Calculations with LDA, run in CP2K 2026.2, were used to find the strain along [11-20] under uniaxial stress that brings the transverse strain of MgSnO3 (R32) to 0.3 %, allowing a deviation of 0.1 %. For this question the available runs cover -2.4, -1.2, +1.2 and +2.4 % only.

At +1.2 %, the starting point, the calculation yields −0.3 %. Given that a crystal that is stretched in one direction usually shrinks across it, a result that is too low calls for a move toward −2.4 %. The run there gives 0.7 %.

A straight line through the last two runs reaches the target at about −1.0 %. The nearest available setting is −1.2 %, which gives 0.3 %. This meets the target of 0.3 % within the tolerance, and the search is complete.

Below, the same runs are set out one per row, following the order in which they were made.

| strain (%) | transverse strain (%) |
|---|---|
| 1.2 | −0.3 |
| −2.4 | 0.7 |
| −1.2 | 0.3 |